The question is which of 11 crystals of space group Pm that contain sulfur has a density of 5.04 g/cm³, within 0.10 g/cm³. I calculated candidates one at a time using PBEsol in VASP. This table gives the mean atomic mass of each candidate, known before the search.

\begin{tabular}{lr}
\hline
candidate & mean atomic mass (u) \\
\hline
Lu2Y2S3O3 & 67 \\
Zn3CdSe2S2 & 66 \\
In4TeS3 & 85 \\
TaWTe3S & 130 \\
MgZnCd2S4 & 55 \\
MgZn2HgS4 & 60 \\
Zn2Hg2Te3S & 118 \\
Zn2CdHgS4 & 72 \\
Zn4TeSeS2 & 67 \\
Al4SeS3 & 35 \\
ZnCd3Se2S2 & 78 \\
\hline
\end{tabular}

The choice follows a trend seen earlier among crystals of space group Pm that contain sulfur, where a higher mean atomic mass mostly goes with a higher density. First candidate: In4TeS3, with 5.62 g/cm³. Above the target, so I went to a lower mean atomic mass. ZnCd3Se2S2 (78 u) gives 5.20 g/cm³. Linear estimate: mean atomic mass of about 75 u. Nearest candidate left: Zn2CdHgS4 (72 u), result 5.38 g/cm³. For Zn2CdHgS4 the value went the wrong way despite its mean atomic mass. The rule of thumb does not hold every time, and I carried on. Since the result is above the target, I picked Zn3CdSe2S2, with a lower mean atomic mass of 66 u. Its result is 4.98 g/cm³. This is the crystal I was looking for, so the search ends here.